### Selection by band gap among crystals of four elements

This section searches 14 crystals of four elements for one whose band gap is 6.47 eV, within 0.20 eV. Each candidate is calculated separately with LAK in VASP. These calculations used structures relaxed in advance with LDA. Known values of the mean atomic mass for all candidates are given in the table.

```json
[
  {"candidate": "Sr2TiSnO6", "structure": "P4/mmm", "mean atomic mass (u)": 44},
  {"candidate": "Ba2ZrPbO6", "structure": "P4/mmm", "mean atomic mass (u)": 67},
  {"candidate": "ZrHfNb2W2", "structure": "Pmma", "mean atomic mass (u)": 137},
  {"candidate": "CdHg5Te3S3", "structure": "P3m1", "mean atomic mass (u)": 133},
  {"candidate": "Sr2ZrHfO6", "structure": "Amm2", "mean atomic mass (u)": 54},
  {"candidate": "Sc8AlInN10", "structure": "P2/m", "mean atomic mass (u)": 32},
  {"candidate": "SrCaTi2O6", "structure": "P4/mmm", "mean atomic mass (u)": 32},
  {"candidate": "BaSr2Zn3O6", "structure": "C2", "mean atomic mass (u)": 50},
  {"candidate": "ZrTaNb2W2", "structure": "Pmma", "mean atomic mass (u)": 138},
  {"candidate": "Rb4WSeO6", "structure": "P3", "mean atomic mass (u)": 58},
  {"candidate": "CaMgSi2O6", "structure": "C2/c", "mean atomic mass (u)": 22},
  {"candidate": "HfTiMn2O6", "structure": "R3", "mean atomic mass (u)": 43},
  {"candidate": "Sr2HfRuO6", "structure": "I4/m", "mean atomic mass (u)": 55},
  {"candidate": "MgAg4Pt4Pb3", "structure": "Pmm2", "mean atomic mass (u)": 155}
]
```

Among crystals of four elements, earlier calculations indicate that those with a higher mean atomic mass generally have a smaller band gap, and the selection was made on this basis.

The search begins with HfTiMn2O6, which gives 1.34 eV. Since the result is too low, CaMgSi2O6 is chosen next for its lower mean atomic mass of 22 u. Its calculated value is 6.35 eV. Its value lies within the tolerance, and it is thus the crystal sought.